**A target minimum direct gap among crystals of space group Cm**

Target: a minimum direct gap of 1.014 eV, give or take 0.080 eV. Candidates: 11 crystals of space group Cm. Method: PW91 in SIESTA, one crystal per run. The geometries come from an earlier relaxation with PBE, not from the method used for the values. For each candidate we already have the mean atomic mass:

```
candidate    mean atomic mass (u)
Ge2SnTe2Se                    100
MgZnO2                         30
KNaPt4Se3S3                    98
Zn4Cd4Te7S                    102
ScGa3O6                        35
In2Cd3GeO8                     55
AlGa4As5                       68
Zn5CdS6                        53
Al3GaIn4N8                     45
AlGa3O6                        33
ZnCdSn2O6                      51
```

In earlier results for crystals of space group Cm, mean atomic mass and minimum direct gap mostly move in opposite directions: a higher mean atomic mass, a smaller minimum direct gap. That tells us where to look.

We start with AlGa3O6, which gives 2.415 eV. Too high, so we go to a higher mean atomic mass: AlGa4As5 (68 u), which gives 0.455 eV. Linear estimate from the last two results: a mean atomic mass of about 58 u. The closest remaining candidate is In2Cd3GeO8 (55 u). Result: 0.442 eV. That is further off, although the mean atomic mass of In2Cd3GeO8 pointed the other way. So the mean atomic mass is only a guide. The search continues. Since that is too low, we pick a crystal with a lower mean atomic mass, namely ScGa3O6 at 35 u. It gives 2.431 eV. The last two results, on a straight line, point to a mean atomic mass of about 49 u. ZnCdSn2O6 is closest with 51 u and gives 1.004 eV. This crystal meets the condition, and the search ends here.